The task is to find, among 10 zinc-doped crystals, one whose substitution energy is 0.63 eV within 0.10 eV. The substitution energy comes from r2SCAN calculations in the unnamed plane-wave code, run for one candidate at a time.

Earlier calculations give the distance to the site's neighbours for every candidate, listed below.

```
candidate,crystal structure,defect,mean distance to neighbours (Å)
AlFeCo2,Heusler,"Zn-doped, cell of 32 atoms",2.46
LaCu2Si2,I4/mmm,"Zn-doped, cell of 25 atoms",2.49
In2SnTe,I-42d,"Zn-doped, cell of 32 atoms",2.69
MoN,P6_3mc,"Zn-doped, cell of 48 atoms",2.17
Sr3LiSbO6,R-3c,"Zn-doped, cell of 44 atoms",2.28
InCuO2,R-3m,"Zn-doped, cell of 28 atoms",2.14
SiB3,Imma,"Zn-doped, cell of 64 atoms",2.07
TiPt3Si4,Pm,"Zn-doped, cell of 32 atoms",2.67
GaAlN2,Cm,"Zn-doped, cell of 36 atoms",2.00
GaIn3AsP3,Cm,"Zn-doped, cell of 32 atoms",2.41
```

Among zinc-doped crystals, a larger distance to the site's neighbours has mostly gone with a lower substitution energy in earlier results, so the next candidate is chosen accordingly.

1. The search begins with Zn-doped GaIn3AsP3, which gives 0.76 eV.
2. That is too high, so the next pick has a larger distance to the site's neighbours: Zn-doped AlFeCo2, with 2.46 Å. It gives 1.49 eV.
3. Against the rule of thumb, Zn-doped AlFeCo2 took the value further from the target. Clearly the distance to the site's neighbours does not decide everything, and the search continues. To bring the value down, the next candidate has a larger distance to the site's neighbours: Zn-doped In2SnTe (2.69 Å). The result is 0.58 eV.

That is within the tolerance, so this crystal is the one being looked for.